### Searching crystals that contain molybdenum for a given density

Out of 11 crystals that contain molybdenum, which one has a density of 9.092 g/cm³, to within 0.100 g/cm³? I calculated the candidates one by one with PET-MAD-S 1.6 in UPET. For each candidate, the known mean atomic mass is given in the following table.

```json
[
  {"candidate": "HfNbMo2", "structure": "P2/m", "mean atomic mass (u)": 115.8},
  {"candidate": "Zr3WMo2N6", "structure": "P3m1", "mean atomic mass (u)": 61.1},
  {"candidate": "WMo3C4", "structure": "Imm2", "mean atomic mass (u)": 65.0},
  {"candidate": "Ti2WMoSi4Ge4", "structure": "C2", "mean atomic mass (u)": 64.9},
  {"candidate": "HfMoC", "structure": "P3m1", "mean atomic mass (u)": 95.5},
  {"candidate": "W3MoSi7Ge", "structure": "Pmm2", "mean atomic mass (u)": 76.4},
  {"candidate": "Ru2Mo", "structure": "I4/mmm", "mean atomic mass (u)": 99.4},
  {"candidate": "WMoN2", "structure": "C2/m", "mean atomic mass (u)": 77.0},
  {"candidate": "Nb2WMo", "structure": "Pmm2", "mean atomic mass (u)": 116.4},
  {"candidate": "TaNbMo4", "structure": "Cmmm", "mean atomic mass (u)": 109.6},
  {"candidate": "WMo4", "structure": "I4/m", "mean atomic mass (u)": 113.5}
]
```

In crystals that contain molybdenum, the mean atomic mass and density have tended to move together in earlier results: a higher mean atomic mass mostly means a higher density. That guides the search. The first candidate is Ru2Mo, with a density of 11.557 g/cm³. The value is above the target. A crystal with a lower mean atomic mass is needed, so I took WMo3C4 (mean atomic mass of 65.0 u), and it gives 10.331 g/cm³. That is too high, so the next candidate should have a lower mean atomic mass: Zr3WMo2N6, with 61.1 u. It gives 9.041 g/cm³. So this is the one, and the search ends after three runs.